Among 11 crystals of three elements, we look for one whose density comes to 3.337 g/cm³ within 0.400 g/cm³, calculating the density with PET-MAD-S 1.6 in UPET for one candidate after another.

What is known in advance is the mean atomic mass of each candidate, set out below.

| candidate | structure | mean atomic mass (u) |
|---|---|---|
| Na6I3N | Fm-3m | 53.3 |
| AlGa2As3 | Imm2 | 65.2 |
| HgPb2Se3 | P-3m1 | 142.0 |
| GaAl3As4 | Amm2 | 56.3 |
| Hf4CN3 | R-3m | 96.0 |
| CsHg4As3 | P4/mmm | 145.0 |
| Pb4TeSe3 | Pm-3m | 149.2 |
| KNbS3 | R3m | 45.6 |
| NiPd7B4 | Cm | 70.6 |
| Li2GeO3 | Cmc2_1 | 22.4 |
| Ta2CdMo | Heusler | 142.6 |

In earlier results for crystals of three elements, the mean atomic mass and the density have mostly risen together, so that a higher mean atomic mass points to a higher density. This serves as a guide for the search.

The first candidate is Pb4TeSe3, whose density comes out as 7.968 g/cm³. Being too high, this points towards a lower mean atomic mass. The candidate Hf4CN3, with a mean atomic mass of 96.0 u, gives 13.437 g/cm³. That Hf4CN3 moves the result away from the target runs against the rule of thumb and indicates that more than the mean atomic mass is involved. The search continues from here. Since the result exceeds the target, we turn to a lower mean atomic mass and take KNbS3, with 45.6 u, which gives 3.185 g/cm³. With this value inside the tolerance, the crystal in question has been found.